**Screening crystals that contain scandium by formation energy**

The aim is to find, among 16 crystals that contain scandium, one with a formation energy of −1.563 eV/atom, give or take 0.100 eV/atom. Candidates are calculated one by one with HSE06 in the unnamed plane-wave code. Here is the mean nearest-neighbour distance for each candidate, taken from earlier calculations.

```
candidate             mean nearest-neighbour distance (Å)
ScGa4In3O12 (C2/m)                                  1.982
ScGa2InSe6 (Imm2)                                   2.535
Sc2Sn2O7 (C2/m)                                     1.962
YScO3 (Pmn2_1)                                      2.166
Y2ScCu3O6 (C2/m)                                    1.924
YSc3InN5 (Imm2)                                     2.264
Sc2Ga4FeGe2 (I4/mmm)                                2.558
Sc3Ga4InO12 (C2/m)                                  1.971
LuScV2O8 (I-4m2)                                    1.778
Sc2BiSbS4 (C2)                                      2.590
Sc2Al2InN5 (C2/m)                                   2.092
ScCrO3 (R3c)                                        1.993
Y3Sc2AlN6 (C2/m)                                    2.227
ScVO4 (I4_1/a)                                      1.792
Sc2O3 (Pnma)                                        2.087
ScVN2 (R-3m)                                        2.101
```

Earlier results for crystals that contain scandium show that those with a larger mean nearest-neighbour distance mostly have a higher formation energy, which helps guide the choice.

Candidate one is Sc3Ga4InO12, and it gives −2.577 eV/atom. The result is below the target. Moving to a larger mean nearest-neighbour distance, we try Y3Sc2AlN6 (2.227 Å), which gives −1.668 eV/atom. Using a linear estimate, a mean nearest-neighbour distance of about 2.257 Å should hit the target. The best match left is YSc3InN5, with 2.264 Å, and its result is −1.524 eV/atom. That matches −1.563 eV/atom closely enough, so this crystal is the one.